We screen 12 crystals of space group Fm-3m that contain chlorine for an electronic permittivity of 2.5, allowing 0.1, with sequential PBE calculations in VASP 6.6.1.

The table below gives the minimum direct gap of every candidate from earlier calculations.

```
candidate	minimum direct gap (eV)
Cs2HfCl6	4.25
Cs2LiLaCl6	4.58
YTl2AuCl6	2.52
Na2TiCl6	2.01
Rb2TeCl6	2.83
Cs2TeCl6	2.91
Rb2SnCl6	2.54
Cs2RbYCl6	4.96
Cs2SnCl6	2.67
K2HfCl6	4.10
K2PtCl6	1.78
Cs2LiYCl6	4.95
```

The choice of candidates follows a trend seen in earlier results for crystals of space group Fm-3m that contain chlorine. In these, a larger minimum direct gap usually comes with a lower electronic permittivity.

The first candidate is Cs2SnCl6, whose electronic permittivity comes out at 2.7. This is too high, so we turn to a crystal with a larger minimum direct gap: Rb2TeCl6, with a minimum direct gap of 2.83 eV, gives 3.1. The result for Rb2TeCl6 moves away from the target, against the rule of thumb, so the minimum direct gap is not all that counts. We continue the search. A larger minimum direct gap should lower the result, so we calculate Cs2LiLaCl6, with 4.58 eV, and find 2.8. The result lies above the target, which points to Cs2RbYCl6 with its larger minimum direct gap of 4.96 eV. It yields 2.5. This crystal is therefore the one we look for, and the search ends.